**Finding the strain along [1-100] under uniaxial stress at which TiAlWC (P-6m2) reaches a wanted volume per atom**

This search targets a volume per atom of 13.397 Å³ (within 0.008 Å³) for TiAlWC (P-6m2), varying the strain along [1-100] under uniaxial stress. All runs use PET-MAD-S 1.6 in UPET 0.3.1. Runs can be performed at -1, -0.5, 0, +0.5 and +1 %, but not at any intermediate setting.

A first run at 0 % gives 13.373 Å³.

Because stretching a crystal usually gives it more volume, a value that is too low points toward +0.5 %. That run gives 13.412 Å³. Between the neighbouring settings 0 % and +0.5 % the result passes through 13.397 Å³, yet neither run falls within the tolerance. Of the two, +0.5 % is closer, giving 13.412 Å³. Interpolating linearly, we expect the target at roughly +0.31 %.